A search among films that contain tin for a given surface energy

The aim is to find, among 14 films that contain tin, one whose surface energy is 0.42 J/m² within 0.04 J/m². Candidates are done one at a time, with r2SCAN in VASP 6.6.1.

The table below gives the mean nearest-neighbour distance of each candidate, taken from earlier calculations.

<table>
<tr><th>candidate</th><th>crystal structure</th><th>film</th><th>mean nearest-neighbour distance (Å)</th></tr>
<tr><td>SnC(11-20)</td><td>R-3m</td><td>5.3 Å</td><td>1.7926</td></tr>
<tr><td>AuSn(110)</td><td>P4/mmm</td><td>14.6 Å</td><td>2.9647</td></tr>
<tr><td>YAuSn(110)</td><td>half-Heusler</td><td>11.7 Å</td><td>2.8560</td></tr>
<tr><td>ScSn3(0001)</td><td>P6_3/mmc</td><td>5.6 Å</td><td>3.1342</td></tr>
<tr><td>SnS2(001)</td><td>Fd-3m</td><td>7.9 Å</td><td>2.5161</td></tr>
<tr><td>BaSn5(11-20)</td><td>P6/mmm</td><td>10.7 Å</td><td>3.1081</td></tr>
<tr><td>SnO2(001)</td><td>Fd-3m</td><td>8.9 Å</td><td>2.0706</td></tr>
<tr><td>Zn2SnO4(010)</td><td>Pbam</td><td>4.9 Å</td><td>1.9214</td></tr>
<tr><td>SnAs(110)</td><td>rock salt</td><td>8.1 Å</td><td>2.7191</td></tr>
<tr><td>Si2GeSnC2(11-20)</td><td>P3m1</td><td>3.5 Å</td><td>1.9260</td></tr>
<tr><td>Ni3Sn(111)</td><td>Cu3Au type</td><td>6.4 Å</td><td>2.5325</td></tr>
<tr><td>LiCdPtSn(110)</td><td>F-43m</td><td>4.6 Å</td><td>2.7676</td></tr>
<tr><td>SnPbTeSe(11-20)</td><td>R3m</td><td>8.8 Å</td><td>2.8528</td></tr>
<tr><td>Sn2SbBr(11-20)</td><td>P-6m2</td><td>4.3 Å</td><td>2.9115</td></tr>
</table>

Among films that contain tin, those with a larger mean nearest-neighbour distance mostly have a lower surface energy. Earlier results show this. The search uses it. The first candidate is SnO2(001). Its surface energy comes out at 1.05 J/m². This is above the target. A candidate with a larger mean nearest-neighbour distance is needed, and LiCdPtSn(110) (2.7676 Å) is chosen. It gives 0.73 J/m². That is too high. The next candidate has a larger mean nearest-neighbour distance. It is ScSn3(0001), at 3.1342 Å, and it gives 0.37 J/m². A linear estimate from the last two results gives a mean nearest-neighbour distance of about 3.0833 Å. The nearest remaining candidate is BaSn5(11-20), with 3.1081 Å. Its result is 0.37 J/m². That is too low. The next candidate has a smaller mean nearest-neighbour distance. It is AuSn(110), at 2.9647 Å, and it gives 0.43 J/m². This is the crystal that was sought. The search ends.